Selecting from crystals that contain aluminium by effective hole mass

With SCAN in GPAW 26.7.0, the effective hole mass of 11 crystals that contain aluminium is calculated in turn to find one within 0.02 mₑ of 0.25 mₑ.

Earlier calculations give the band gap of each candidate:

| candidate | band gap (eV) |
|---|---|
| AlAuSe2 (I-42d) | 0.471 |
| AlGa4As5 (I-4) | 1.129 |
| Al2SbP (P-4m2) | 0.902 |
| AlBN2 (P3m1) | 4.854 |
| AlGa2AsP2 (P3m1) | 1.837 |
| Al3As2P (I-4m2) | 1.767 |
| AlGa5As4P2 (Pmm2) | 1.436 |
| Al2CuAuSe4 (I-4) | 0.970 |
| GaAl3N4 (P-43m) | 4.040 |
| Al2GaInSb4 (Cm) | 0.549 |
| Al2Ga2SbAs3 (P-4m2) | 1.051 |

Among crystals that contain aluminium, a larger band gap mostly goes with a larger effective hole mass, according to earlier results. The search uses this. The first candidate is AlAuSe2, with an effective hole mass of 0.21 mₑ. Too low. Moving to a larger band gap, the next candidate is Al2GaInSb4 (0.549 eV), which yields 0.10 mₑ. The step to Al2GaInSb4 went away from the target despite the rule of thumb. Since the band gap is not all that counts, the search goes on. Since the result is too low, I moved to AlGa5As4P2, whose band gap is larger at 1.436 eV. The result is 0.17 mₑ. That is too low, so a crystal with a larger band gap comes next: AlGa2AsP2, with 1.837 eV. It gives 0.24 mₑ. That meets the target of 0.25 mₑ, and the search stops after four runs.